At which pressure does the maximum zone-centre phonon frequency without LO shift of HfO2 (fluorite) reach 622.5 cm⁻¹, within 2.0 cm⁻¹? Calculations with PBEsol in Quantum ESPRESSO 7.5 answer this. We are restricted to runs at 0, 4, 8 and 12 GPa.

At 0 GPa, the first calculation gives 586.4 cm⁻¹. Next comes 4 GPa, which gives 599.4 cm⁻¹. It is chosen because the first run, made at the extreme setting, gave a value that was too low, so only settings on the opposite side are left to try. The linear estimate from the last two runs is about 11.1 GPa. The closest setting we can use is 12 GPa, and there the result is 623.7 cm⁻¹. Since this value lies within the tolerance, no further run is needed.